Finding the biaxial strain in the (001) plane that gives Y3Ge6N11 (P4bm) a chosen band gap

At what biaxial strain in the (001) plane does the band gap of Y3Ge6N11 (P4bm) come to 2.64 eV, within 0.01 eV? I answered this with PBEsol calculations in VASP. The calculations were limited to the settings 0, +0.5, +1 and +1.5 %. Any answer therefore refers to one of these values rather than to a point in between.

At 0 %, the first calculation gives 2.72 eV. The first run used the setting at one end of the available range, and the value it gave was too high. This meant that only the settings on one side of it were left to try, so the next run used +0.5 %, which gave 2.68 eV. The last two runs, joined by a straight line, point to about +1.00 %. At +1 %, the closest setting to that, the value is 2.64 eV. This is within the tolerance, so the search ended here.